We want the share of In replaced by Al at which Ga2In3As2P3 (Cm) has a formation energy of -0.50 eV/atom, to within 0.01 eV/atom. The runs use PBE in the unnamed plane-wave code. The available settings are 0, 33.3, 66.7 and 100 %. There are no runs at any other setting.

First run, at 0 %: -0.28 eV/atom. Too high at an extreme setting means the search can only move one way. The next run uses 33.3 % and returns -0.35 eV/atom. Closer, but not there yet. Further in the same direction, at 66.7 %, we get -0.42 eV/atom. Right direction, too short a step. So we go on to 100 %, which gives -0.50 eV/atom. That meets the target of -0.50 eV/atom within the tolerance, which ends the search.

Here are all the runs from above, in the order they were done.

<table>
<tr><th>share replaced (%)</th><th>formation energy (eV/atom)</th></tr>
<tr><td>0</td><td>-0.28</td></tr>
<tr><td>33.3</td><td>-0.35</td></tr>
<tr><td>66.7</td><td>-0.42</td></tr>
<tr><td>100</td><td>-0.50</td></tr>
</table>